For CoAg (R-3m), the aim is a magnetocrystalline anisotropy per volume of -1.227 MJ/m³, within 0.005 MJ/m³. The question is what pressure gets there, and LDA calculations in the unnamed code answer it. The atoms sit where a prior relaxation with PBEsol placed them. Here the choice is restricted: a run can be set up at 0, 2, 4, 6 and 8 GPa, but nowhere else.

The search opens at 0 GPa, with a result of -1.272 MJ/m³. A shortfall at the very edge of the range tells us where not to look. The search therefore continues on the one remaining side with 2 GPa, which returns -1.243 MJ/m³.

A linear estimate puts the target at about 3.1 GPa. With 4 GPa as the closest available setting, the calculation returns -1.224 MJ/m³. Close enough: the search is complete.